Which biaxial strain in the (0001) plane brings Se (P3_121) to the desired band gap

I looked for the biaxial strain in the (0001) plane at which Se (P3_121) has a band gap of 0.16 eV, allowing 0.01 eV either way, using LDA in FLEUR. The structures were not relaxed in these calculations but had been relaxed with PBE+D3(BJ) before. Runs are possible only at the following settings: -2.25, -1.5, -0.75 and 0 %.

The starting point was 0 %, where the result was 0.38 eV. With the extreme setting of the first run giving too high a result, every remaining candidate lay on a single side of it. Of these, -0.75 % was tried next, and the calculation returned 0.32 eV. A linear estimate from the last two runs places the target at about -2.75 %. I ran the nearest available setting, -2.25 %, and obtained 0.16 eV. With this result the target is met within the tolerance, after three runs.